Using PBE in FLEUR MaX-R8.1, we look for the pressure at which CoAgO2 (P4/mmm) reaches a density of states near the Fermi level of 1.034 states/eV per atom, allowing a deviation of 0.007 states/eV per atom. The calculations can only be run at the following settings: 0, 4, 8 and 16 GPa.

We start at 0 GPa and obtain 0.889 states/eV per atom.

Since the first run, made at the end of the range, gave a value that was too low, every setting that could raise it lies on the same side. We take 8 GPa next and find 0.997 states/eV per atom.

That step was not large enough, although the direction was correct. At 16 GPa, further along, the result is 1.031 states/eV per atom.

Since this lies within the tolerance, no further runs are needed. In total the search took three runs.